We want to find the biaxial strain in the (0001) plane at which Sc5PtSb3 (P6_3/mcm) has a mean nearest-neighbour distance of 2.8878 Å, within 0.0030 Å. To find it, we use calculations with MACE-MPA-0, carried out in MACE 0.3.16. Calculations are available only at the following settings: -1.5, 0, +1.5 and +3 %.

The search begins at 0 %, where the result is 2.8677 Å. The value so far is too low. Since stretching a crystal usually moves its atoms apart, the next setting should lie on the side this indicates, so we try +1.5 %. It gives 2.8797 Å. A linear estimate from the last two runs puts the target at about +2.5 %. The nearest setting we can use is +3 %, and it gives 2.8933 Å. The search ends without a matching setting. Between +1.5 % and +3 %, which lie next to each other, the result passes through 2.8878 Å, but neither of them comes within the tolerance. Of the two, +3 % is closer, with 2.8933 Å. Interpolating linearly, the target would be reached at about +2.4 %.